## The refractive index of crystals that contain chlorine and the choice of a candidate

Among 11 crystals that contain chlorine, one with a refractive index of 1.527 to within 0.010 is sought. Each candidate in turn is calculated with PBEsol in VASP. The table below lists the minimum direct gap of each candidate, taken from calculations made earlier.

```
candidate             minimum direct gap (eV)
Li3Cl2F (I4/mmm)                          6.2
Li2AgCl3 (Immm)                           3.5
KClO3 (Pnma)                              5.6
Cs2SnBr4Cl2 (I4/mmm)                      1.4
Cs2ClF (P4/mbm)                           4.8
KS3Cl (R3m)                               1.5
CsCl (rock salt)                          4.9
Cs3Bi2Cl9 (P321)                          3.0
CsRbPtCl6 (F-43m)                         1.9
CaClF (P4/nmm)                            5.5
BaClF (P4/nmm)                            5.2
```

Earlier results for crystals that contain chlorine show that those with a larger minimum direct gap mostly have a lower refractive index. This relation guides the choice among the candidates.

1. The first candidate is BaClF, whose refractive index comes out as 1.753.
2. The result is too high. The next candidate therefore has a larger minimum direct gap: KClO3, at 5.6 eV, which gives 1.520.

This crystal meets the target, and the search ends after two runs.